Among 12 crystals that contain gallium, which one has a band gap of 4.961 eV, within 0.090 eV? To answer this, we calculate the band gap with TPSS in VASP, one candidate after another. The geometries were not relaxed with the same method. They had been relaxed with PBEsol in advance.

The mean atomic mass requires no new calculation. The table shows it for every candidate.

```
candidate,structure,mean atomic mass (u)
Ga3SbN2,P3m1,59.8
GaPO4,C222_1,27.4
AlGa2InS6,R3,47.4
ScGaIn2N4,R3m,50.0
AlGa2In2Sb5,R3m,100.5
Ga2InN3,P3m1,49.4
GaInAsP,Pmm2,72.6
GaTlBi2,P-4m2,173.0
Ga4SiPb,R3m,85.7
Sc6Al3Ga2BN12,P31m,27.9
Al3GaP4,P-43m,34.3
AlGa2InO6,Cm,37.7
```

The choice is guided by a trend. For crystals that contain gallium, those with a higher mean atomic mass mostly show a smaller band gap. The search starts with AlGa2InO6, which gives 2.081 eV. This is too low. The next candidate should have a lower mean atomic mass. We take Sc6Al3Ga2BN12, with a mean atomic mass of 27.9 u. It gives 2.287 eV. Too low. We move to a lower mean atomic mass and select GaPO4, with 27.4 u. There the value is 4.925 eV. With this result the target is met. The search ends here.